Effect of pressure on the shear modulus of Al4C3 (R-3m)

Calculations with PBEsol in VASP locate the pressure that brings the shear modulus of Al4C3 (R-3m) to 122.5 GPa, within 0.8 GPa. Results are available solely for 0, 5, 10, 15 and 20 GPa.

At 0 GPa the result is 114.2 GPa. Since the result at the extreme setting was already too low, the search continues on the one remaining side with 5 GPa, which gives 119.1 GPa.

A straight line through the last two runs reaches the target at about 8.5 GPa, and the nearest available setting, 10 GPa, gives 123.0 GPa. The target of 122.5 GPa is thus met within the tolerance.